I want to know at what pressure the band gap of RbPbI2Br (P4/mmm) comes to 1.345 eV, within 0.040 eV, and I determine this from HSE06@PBE calculations run in GPAW 26.7.0. Structural relaxation was done separately, with PBEsol, before the calculations reported here. The settings open to me are 0, 1, 2, 3 and 4 GPa. Nothing in between can be run.

My first setting was 0 GPa, which gives 1.726 eV.

The first run was at the end of the setting range, and its value was too high. With only one direction left, I moved to 2 GPa, which gave 1.319 eV.

That is within tolerance, so I stopped there.

An interpolation between the runs puts the exact value of 1.345 eV at about 1.87 GPa.